Thickness of a film with (110) faces as a control on the net spin moment per atom of MnAu2 (I4/mmm)

The task was to find the thickness of a film with (110) faces that brought the net spin moment per atom of MnAu2 (I4/mmm) to 1.455 μB, within 0.004 μB. Calculations were done with PBEsol in GPAW. The available runs covered 4.7, 7.1, 9.4 and 11.8 Å and no other settings.

At 11.8 Å, the first result was 1.371 μB. Because the first run, at an extreme setting, already gave a value that was too low, the search could only move in one direction. 9.4 Å came next and gave 1.376 μB. Moving further in the same direction, we ran at 7.1 Å and obtained 1.404 μB. The last step went the right way but not far enough, so the next run was at 4.7 Å. It gave 1.455 μB. This met the target of 1.455 μB within the tolerance after four runs in total.